**Search over strain along [100] under uniaxial stress for a set band gap in Si2GeSnO8 (Cmm2)**

For Si2GeSnO8 (Cmm2), the question is which strain along [100] under uniaxial stress gives a band gap of 2.067 eV, to within 0.009 eV. It is answered with LDA calculations in CP2K 2026.2. Each structure had first been relaxed with PBE. The available settings are limited to -3, -2, -1 and 0 %.

At 0 %, the first result is 1.890 eV. An extreme setting was tried first and gave too low a value. The remaining options all lie on one side, so -2 % comes next: 2.006 eV.

A straight line through the last two runs reaches the target at about -3.1 %. The nearest available setting is -3 %, which gives 2.064 eV. That is close enough to 2.067 eV, and the search finishes here.